At which biaxial strain in its plane does the maximum zone-centre phonon frequency without LO shift of ZrSeS (single layer) come to 304.21 cm⁻¹, within 0.70 cm⁻¹? The question is addressed by calculations with PBEsol, carried out in GPAW 26.7.0. Calculations are available only at 0, +0.5, +1 and +2 %, so the question can be answered only for these settings.

The search begins at 0 %, where the result is 318.63 cm⁻¹. Because the opening run at the extreme end of the range already produced a value above the target, the search could move in one direction only. At +0.5 % the result was 315.09 cm⁻¹. Drawing a straight line through the two most recent results puts the target near +2.04 %. The closest setting that can be used, +2 %, yields 304.54 cm⁻¹. With this value inside the tolerance, no further runs are needed.